The goal here is to find, among 11 crystals that contain sulfur, a crystal with a density of 3.37 g/cm³, within 0.10 g/cm³. Each candidate is calculated separately with MACE-MPA-0 in MACE. Before the search begins, the mean atomic mass is known for every candidate. The table lists these values.

| candidate | structure | mean atomic mass (u) |
|---|---|---|
| AlGaCu2S4 | I-4 | 44.0 |
| HfMoS5 | I4mm | 62.1 |
| InAuTeS | R3m | 117.9 |
| BiS2 | C2/m | 91.0 |
| ZnPb2S3 | I4/mmm | 96.0 |
| KNbS2 | P6_3/mmc | 49.0 |
| Si2GeSnS8 | Pmmm | 42.0 |
| ScGeSbS4 | I-4m2 | 52.5 |
| Pb5Te2SeS2 | I4mm | 143.4 |
| Ge2Bi2S5 | Cm | 80.4 |
| Zn3HgTe2SeS | P3m1 | 95.4 |

Earlier results for crystals that contain sulfur show that those with a higher mean atomic mass mostly have a higher density. We use this to guide the choice of the next candidate.

We begin with AlGaCu2S4. Its density comes out as 3.85 g/cm³. Too high. The next choice is Si2GeSnS8, with a lower mean atomic mass of 42.0 u, and it yields 3.44 g/cm³. That is close enough to 3.37 g/cm³, and the search among the crystals is complete.